**Finding the pressure that gives LiZnPS4 (I-4) a target density**

This search looks for the pressure at which LiZnPS4 (I-4) reaches a density of 2.75 g/cm³, within 0.01 g/cm³. I ran the calculations with PET-MAD-S 1.6+D3(BJ) in UPET. Only the settings 0, 1.5, 3 and 4.5 GPa are open to me for calculations.

Starting point: 3 GPa, result 2.85 g/cm³. So far the result is too high. It is known that pressure raises the density. On that basis I continued with 1.5 GPa, which gave 2.75 g/cm³. The result lies within the tolerance of the target, so no further runs are needed.